At which biaxial strain in the (001) plane does the density of CuAgC4N6 (Amm2) come to 3.071 g/cm³, within 0.005 g/cm³? Calculations with r2SCAN in VASP 6.6.1 are used to answer this. Only the following settings can be computed: -1, 0, +1 and +2 %.

The search begins at +2 %, which gives 2.977 g/cm³.

The next run uses +1 % and gives 3.011 g/cm³. It was chosen because the value so far is too low and stretching a crystal usually lowers its density.

From a straight line through the two latest points, the target lies at about -0.8 %. At -1 %, the nearest setting, the result is 3.068 g/cm³.

The value falls inside the tolerance, which ends the search.